Target: a maximum zone-centre phonon frequency without LO shift of 333.17 cm⁻¹ for WMoTe2Se2 (P-6m2), give or take 0.90 cm⁻¹. The setting to find is the biaxial strain in the (0001) plane. Calculations are done with rev-vdW-DF2 in Quantum ESPRESSO. The available settings are -2.4, -1.2, 0, +1.2 and +2.4 %. There are no runs at any other setting.

At 0 %, the result is 328.95 cm⁻¹. Too low, and one run alone gives no direction. At +1.2 % the result is 324.23 cm⁻¹.

A straight line through the last two runs reaches the target at about -1.1 %. The nearest available setting is -1.2 %, which gives 333.23 cm⁻¹. That meets the target of 333.17 cm⁻¹ within the tolerance, which ends the search.